Using PET-OMat-S in UPET 0.3.1, I calculate the Debye temperature of 12 crystals that contain tantalum one at a time until one gives 456 K within 10 K.

The mean nearest-neighbour distance of each candidate is known from earlier calculations and is listed below.

\begin{tabular}{lrr}
\hline
candidate & structure & mean nearest-neighbour distance (Å) \\
\hline
ZrTaNb2N4 & P4mm & 2.23 \\
Ta2NbC3 & Immm & 2.23 \\
Ta5CrC6 & C2/m & 2.20 \\
TaPt3 & Cu3Au type & 2.82 \\
ZrTaCN & P4/mmm & 2.26 \\
ZrTaSiGe & Pmm2 & 2.67 \\
Ta2NbCN2 & P-6m2 & 2.25 \\
Ti2TaNi2PdGe3 & Amm2 & 2.48 \\
Ta4CrRu3N4 & I4mm & 2.14 \\
TiTaRu2 & Heusler & 2.71 \\
Hf2TaWN2 & P4mm & 2.25 \\
TaSi5SnC5 & P3 & 1.99 \\
\hline
\end{tabular}

Earlier results for crystals that contain tantalum show that those with a larger mean nearest-neighbour distance mostly have a lower Debye temperature. I used this to choose among the candidates.

My first calculation is for Hf2TaWN2 and gives 325 K. The result is too low. I move to a smaller mean nearest-neighbour distance and try Ta4CrRu3N4 (2.14 Å), which gives 456 K. So this crystal is the one I was looking for, found after two runs.